The search runs over 8 crystals of space group Cmmm that contain ruthenium. The target Fermi velocity is 2.768 ×10⁵ m/s, within 0.040 ×10⁵ m/s. One candidate at a time gets a PBE calculation in VASP 6.6.1.

From earlier calculations, we already know the volume per atom of each candidate. Here they are.

```
candidate  volume per atom (Å³)
FeRu                       13.2
NiRu                       12.8
CoRu                       12.9
Co3Ru                      11.7
MnRu                       13.5
CoNi2Ru                    11.8
NiPtRu2                    13.7
RuOs                       14.6
```

We can lean on earlier results for crystals of space group Cmmm that contain ruthenium. In those, the Fermi velocity is mostly higher where the volume per atom is larger. So we pick candidates with that in mind. Take CoNi2Ru first. It gives 2.593 ×10⁵ m/s. The result is too low, so the next volume per atom should be larger. NiRu has 12.8 Å³. It gives 2.773 ×10⁵ m/s. This meets 2.768 ×10⁵ m/s within the tolerance. So the search has found its crystal.